We want a crystal among 10 crystals of space group F222 whose lattice parameter c is 8.699 Å to within 0.060 Å. Each candidate is calculated separately with r2SCAN in GPAW. The candidates and their known mean atomic masses:

\begin{tabular}{lr}
\hline
candidate & mean atomic mass (u) \\
\hline
TiNbGe4 & 72 \\
Zr3Hf3Si2O16 & 47 \\
NbMoSi2Ge2 & 65 \\
TiTaSi4 & 57 \\
TiVSi2Ge2 & 50 \\
TiMoSi2Ge2 & 58 \\
TaSiGe & 94 \\
ZrTiSi4 & 42 \\
GaIn3Te2Se2 & 103 \\
TiVSi4 & 35 \\
\hline
\end{tabular}

The choice follows a trend from earlier results for crystals of space group F222: where the mean atomic mass is higher, the lattice parameter c is mostly larger as well. The search starts with TaSiGe, which yields 8.777 Å. The value is too high. Moving to a lower mean atomic mass, we take TiNbGe4, whose mean atomic mass is 72 u, and obtain 8.814 Å. TiNbGe4 goes against the rule of thumb, since its result lies further from the target. The mean atomic mass alone does not decide the outcome. To bring the value down, the next choice has a lower mean atomic mass: TiMoSi2Ge2, with 58 u, giving 8.601 Å. A linear estimate from the last two results places the target near a mean atomic mass of 64 u. The closest candidate left is NbMoSi2Ge2, at 65 u, which yields 8.682 Å. This crystal is the one that was looked for, so the search ends after four runs.